Screening of crystals that contain aluminium for a target effective hole mass

It is to be found which of 10 crystals that contain aluminium reaches an effective hole mass of 0.35 mₑ to within 0.03 mₑ. For this, LDA calculations in CP2K are run on one candidate at a time.

Values of band gap from earlier calculations are given below for each candidate.

```
candidate    structure  band gap (eV)
AlInTeSe            Pm            0.6
ZrTiAl4O10        Amm2            3.2
Al4SbAsP2        P-42m            0.5
Ga3AlN4             Cm            2.5
Al4SbAs3            Cm            1.1
Al2GaP3           P3m1            1.4
YAl2GaN4          P3m1            2.0
Al5GaAs2P4          Cm            1.5
ScAlGaN3          I4mm            0.6
YAl2Ga2InN6         C2            1.6
```

In choosing candidates, use is made of earlier results for crystals that contain aluminium, in which a larger effective hole mass was mostly found where the band gap was larger.

A first calculation was made for ZrTiAl4O10, giving 1.07 mₑ.

That is too high, so the next candidate should have a smaller band gap: Al5GaAs2P4, with a band gap of 1.5 eV. It gives 0.34 mₑ.

The target of 0.35 mₑ is met by this crystal, so the search is ended here.